**What biaxial strain in the (001) plane brings NbW3Se3S5 (Pm) to the wanted volume per atom**

Problem: find the biaxial strain in the (001) plane for which the volume per atom of NbW3Se3S5 (Pm) is 18.802 Å³, within 0.040 Å³. Method: calculations with PBE+D3(BJ), carried out in VASP. Calculations can only be carried out at the following settings: 0, +0.75, +1.5 and +2.25 %.

We start at 0 %. The result is 18.560 Å³.

It is known that stretching a crystal usually gives it more volume. Since the value so far is too low, this points the search toward +0.75 %, and that setting gives 18.788 Å³.

That result is close enough to 18.802 Å³, and the search stops after two runs.